In this exercise I search 11 crystals that contain nitrogen for a maximum zone-centre phonon frequency without LO shift of 530 cm⁻¹, within 30 cm⁻¹, calculating one candidate at a time with AM05 in SIESTA.

Before starting, I list the mean nearest-neighbour distance of the candidates, which earlier calculations have already provided.

```
candidate          mean nearest-neighbour distance (Å)
ScN (rock salt)                                 2.2372
TiMoN2 (P6_3/mmc)                               2.1344
AlN (zinc blende)                               1.8977
KLaBrN (R3m)                                    2.7911
Cd2NF (R-3m)                                    2.3798
NbN (WC type)                                   2.2177
ZnSiN2 (R3m)                                    1.7825
AlN (wurtzite)                                  1.8942
GaCd3N (Pm-3m)                                  2.4713
BN (zinc blende)                                1.5648
ZrN (rock salt)                                 2.2794
```

I choose the candidates using a trend from earlier results: among crystals that contain nitrogen, the maximum zone-centre phonon frequency without LO shift is mostly lower where the mean nearest-neighbour distance is larger.

My first calculation is for ZrN, which gives 495 cm⁻¹. Too low. The next candidate should have a smaller mean nearest-neighbour distance, so I pick ScN (2.2372 Å), which gives 306 cm⁻¹. Against the rule of thumb, ScN takes me further from the target. The mean nearest-neighbour distance alone does not decide the result, and I go on. Since the value is too low, I move to AlN (zinc blende), whose mean nearest-neighbour distance is smaller at 1.8977 Å. The result is 661 cm⁻¹. I draw a straight line through the last two points and read off a mean nearest-neighbour distance of about 2.0230 Å. Among those left, TiMoN2 (2.1344 Å) is nearest, and I get 632 cm⁻¹. Too high. The next candidate should have a larger mean nearest-neighbour distance, so I pick NbN (2.2177 Å), which gives 544 cm⁻¹. That fits 530 cm⁻¹ within the tolerance, and the search ends after five runs.